At which strain along [001] under uniaxial stress does the transverse strain of Cu2OF2 (I4_1/amd) reach −0.63 %, within 0.05 %? We answer this with CHGNet 0.3.0 calculations in the chgnet package. Only -2.4, -1.2, +1.2 and +2.4 % are available as settings for the runs.

Starting at −2.4 %, we obtain 0.96 %.

So far the result is too high. We know that a crystal that is stretched in one direction usually shrinks across it, so the next run uses +1.2 % and gives −0.46 %.

The last step goes the right way but not far enough, so we continue to +2.4 %. It gives −0.73 %.

Between +1.2 % and +2.4 % there is no further setting to try, and neither result falls within the tolerance of the target. The best we have is +2.4 %, which gives −0.73 %. Interpolating linearly, −0.63 % would lie at about +2.0 %.

The table gives the full list of runs in the order in which they were made.

```
strain (%),transverse strain (%)
-2.4,0.96
1.2,-0.46
2.4,-0.73
```